The aim is to find which of 10 crystals of three elements has a Debye temperature of 255 K, within 10 K. The Debye temperature is calculated with PBE+D3(BJ) in CP2K, one candidate at a time.

The table lists each candidate together with its mean atomic mass, which is already known.

```
candidate     structure  mean atomic mass (u)
Al3AsP2            P3m1                 36.30
Al4AsP3           P-43m                 34.47
AlIn2As3          I-4m2                 80.23
In4SbP3           I-42m                 84.25
BaAlSi            P-6m2                 64.13
CaAgAs         P6_3/mmc                 74.29
AlInSe3        P6_3/mmc                 75.74
MgAuSn     half-Heusler                113.33
CdSnAs2            R-3m                 95.24
In4SbP3           P-43m                 84.25
```

Earlier results for crystals of three elements show that those with a higher mean atomic mass mostly have a lower Debye temperature. This guides the choice of candidates.

For the first candidate, CaAgAs, the calculated Debye temperature is 287 K. Because the last result is too high, the search moves to a crystal with a higher mean atomic mass, namely In4SbP3 (I-42m) (84.25 u). The result is 256 K. This crystal meets the target of 255 K within the tolerance, and the search ends after two runs.